# Tuning the density of LaTi2AgO6 (P4/mmm) by biaxial strain in the (001) plane

Using VASP with PBEsol, we searched for the biaxial strain in the (001) plane that brought the density of LaTi2AgO6 (P4/mmm) to 6.12 g/cm³, within a tolerance of 0.01 g/cm³. Only the settings 0, +1.2, +2.4 and +3.6 % were available for the calculations.

We started at 0 % and obtained 6.30 g/cm³. Because stretching a crystal usually lowers its density and the last result was too high, the search proceeded to +1.2 %. This run gave 6.21 g/cm³. A straight line through the last two runs reached the target at about +2.4 %. The nearest available setting, +2.4 %, gave 6.12 g/cm³. This met the target of 6.12 g/cm³ within the tolerance, completing the search after three runs.